Biaxial strain in the (0001) plane as a control of the volume per atom in Ti4CdSnC2 (P-6m2)

At which biaxial strain in the (0001) plane does the volume per atom of Ti4CdSnC2 (P-6m2) come to 14.679 Å³, within 0.040 Å³? We answer this with LDA calculations in VASP. Calculations are available only at -1.2, 0, +1.2 and +2.4 %.

A first run at 0 % returns 14.193 Å³.

The value so far is too low. Since stretching a crystal usually gives it more volume, the next run used +2.4 %, which gave 14.702 Å³.

The result meets the target of 14.679 Å³ within the tolerance, ending the search after two runs.

By interpolating between the runs, we estimate that exactly 14.679 Å³ corresponds to about +2.29 %.